Calculations with PBE in Quantum ESPRESSO 7.5, one candidate at a time, are to find which of 12 crystals that contain gallium has a formation energy of -1.2742 eV/atom within 0.0500 eV/atom.

Earlier calculations give the volume per atom of each candidate, as listed in the table below.

| candidate | structure | volume per atom (Å³) |
|---|---|---|
| AlGaHg2O4 | P-3m1 | 13.06 |
| AlGa3Sb2As2 | P3m1 | 26.73 |
| Al2GaAs3 | P-3m1 | 19.05 |
| ScGa2InN4 | R3m | 11.01 |
| GaP | R-3m | 20.99 |
| AlGa2In3P6 | P31m | 23.53 |
| Lu2GaInO6 | P-3m1 | 13.51 |
| Y2AlGa2InN6 | P1 | 14.06 |
| GaIn5Sb6 | P3m1 | 35.34 |
| Ga6AsP5 | P3m1 | 21.36 |
| YSc2GaN4 | P4/mmm | 12.10 |
| Y3GaN4 | R-3m | 13.48 |

Earlier results for crystals that contain gallium show that those with a larger volume per atom mostly have a higher formation energy. The choice of candidate follows this rule. The calculation for Ga6AsP5, taken first, yields -0.3989 eV/atom. Too high. Moving to a smaller volume per atom, the next candidate is YSc2GaN4 (12.10 Å³), which gives -1.3010 eV/atom. This crystal is therefore the one sought, found after two runs.